Picking out one of the crystals of space group Cm by its Debye temperature

Out of 10 crystals of space group Cm, which one has a Debye temperature of 357.77 K within 20.00 K? Candidates are calculated one at a time with MACE-MPA-0 in MACE to answer this.

The table below gives the mean atomic mass of each candidate, which is already available.

| candidate | mean atomic mass (u) |
|---|---|
| Li3Al2GaO6 | 20.0 |
| ScZn2Al3O8 | 27.5 |
| SiGePb | 102.6 |
| ZrW3Si4Ge | 92.0 |
| Ca2ZnCdO4 | 40.2 |
| Ge2Sn2TeSe3 | 93.4 |
| HfGe2SnO8 | 47.5 |
| Al4In2As3N3 | 50.4 |
| V3MnAl2B4 | 30.5 |
| Mg3CdO4 | 31.2 |

Among crystals of space group Cm, earlier results indicate that a higher mean atomic mass usually goes with a lower Debye temperature. That trend is used to guide the search.

1. Starting with ScZn2Al3O8, the calculation gives 625.51 K.
2. Being too high, this calls for a candidate with a mean atomic mass that is higher. Al4In2As3N3, at 50.4 u, gives 351.14 K.

This crystal fits the requirement, so no further candidates need to be checked.